# Al2PN (P3m1): in-plane stress as a function of biaxial strain in the (0001) plane

The question addressed was at what biaxial strain in the (0001) plane the in-plane stress of Al2PN (P3m1) would be -5.4 GPa, with a tolerance of 0.5 GPa. It was answered by a series of r2SCAN calculations in VASP 6.6.1. No settings other than -2, -1, +1 and +2 % could be used for the runs.

Starting at -1 %, the calculation gave a value of -2.7 GPa. The current value was too high, and because more stretching needs more tensile stress, the search turned to the side this implied. At -2 % the result was -5.5 GPa. This met the target of -5.4 GPa within the tolerance, and no further runs were made.